## Finding the pressure that gives Sc3Si2N3O4 (I-4m2) a chosen volume per atom

What pressure gives Sc3Si2N3O4 (I-4m2) a volume per atom of 9.39 Å³, within 0.02 Å³? PBEsol calculations in Quantum ESPRESSO provide the answer. Calculations are available only at 0, 2.5, 5, 7.5 and 10 GPa.

At 10 GPa, the first run gives 9.04 Å³. So far the result is too low, and pressure lowers the volume per atom. The search therefore continues with 5 GPa, giving 9.21 Å³. The last two runs, joined by a straight line, point to about -0.3 GPa. At 0 GPa, the nearest available setting, the value is 9.39 Å³. The search therefore ends, since the result is within the tolerance.